The share of In replaced by Y at which GaInN2 (P3m1) reaches a target mean nearest-neighbour distance

This section looks at the mean nearest-neighbour distance of GaInN2 (P3m1). We look for the share of In replaced by Y where it equals 2.0112 Å, within 0.0010 Å. All runs use PET-OMAD-S in UPET. The runs are limited to 0, 33.3, 66.7 and 100 %.

At 100 %, the first run gives 2.0217 Å. The search started at one end of the range, and the result was too high. That leaves only the settings on one side. I chose 66.7 % for the next run. The result was 2.0106 Å. This is within the tolerance of the target, so the search ends. To reach exactly 2.0112 Å, interpolation between the runs suggests a setting of about 68.5 %.